## Screening crystals of space group P-4m2 for a chosen minimum direct gap

We have 9 crystals of space group P-4m2, and we want the one whose minimum direct gap comes to 2.815 eV, give or take 0.100 eV. Each candidate gets its own r2SCAN calculation in VASP. These calculations use structures that were relaxed with a different method, PBEsol. For every candidate we already know the mean atomic mass, listed below.

| candidate | mean atomic mass (u) |
|---|---|
| GaAlN2 | 31 |
| Zn2TeS | 73 |
| HfTiS4 | 59 |
| AlBAs2 | 47 |
| NbGaO4 | 38 |
| ZrHfTi2O8 | 41 |
| Zr3HfO8 | 48 |
| ScZnInC2 | 50 |
| CaCdO2 | 46 |

Earlier results give a useful rule for crystals of space group P-4m2: where the mean atomic mass is higher, the minimum direct gap is mostly smaller. We let this guide the choice.

1. First up is HfTiS4, with a minimum direct gap of 0.615 eV.
2. This is below the target. The next crystal is NbGaO4, whose mean atomic mass of 38 u is lower. It gives 2.735 eV.

So this crystal is the one we wanted, and we are done.